**A search of films with (001) faces that contain iridium for a chosen work function**

The question is which of 13 films with (001) faces that contain iridium has a work function of 5.34 eV, within 0.04 eV. The work function is calculated with PBE in VASP, one candidate at a time.

Values of the mean nearest-neighbour distance from earlier calculations are available for all candidates and are shown below.

| candidate | crystal structure | film | mean nearest-neighbour distance (Å) |
|---|---|---|---|
| IrMo(001) | Pmma | 9.7 Å | 2.705 |
| IrSi(001) | Pnma | 12.6 Å | 2.406 |
| IrW(001) | Pmma | 14.6 Å | 2.723 |
| CoIrSiGe(001) | P2_1 | 4.8 Å | 2.320 |
| IrTe2(001) | C2/m | 9.0 Å | 2.604 |
| IrO2(001) | rutile | 4.8 Å | 1.922 |
| Pd3Ir2(001) | – | 10 Å, Ir at the surface | 2.711 |
| Co2PtIrSi4(001) | – | 9 Å, Pt at the surface | 2.369 |
| Na4IrO4(001) | I4/m | 9.5 Å | 2.098 |
| Co2IrRuSi4(001) | – | 9 Å, Ru at the surface | 2.339 |
| Co2PdIrSi4(001) | – | 9 Å, Pd at the surface | 2.369 |
| Ir(001) | fcc | 5.8 Å | 2.677 |
| Al9Ir2(001) | P2_1/c | 8.7 Å | 2.500 |

Among films with (001) faces that contain iridium, a larger mean nearest-neighbour distance has generally gone together with a larger work function in earlier results, which helps to decide which candidate to try.

The calculation for Pd3Ir2(001), the first candidate, yields a work function of 5.69 eV.

Since the result lies above the target, the next candidate should have a smaller mean nearest-neighbour distance. The crystal IrTe2(001), with 2.604 Å, gives 4.46 eV.

By a linear estimate from the last two results, the target corresponds to a mean nearest-neighbour distance near 2.681 Å. The closest remaining candidate is Ir(001) (2.677 Å), which yields 5.36 eV.

The value is close enough to the target of 5.34 eV, so the search ends with this crystal.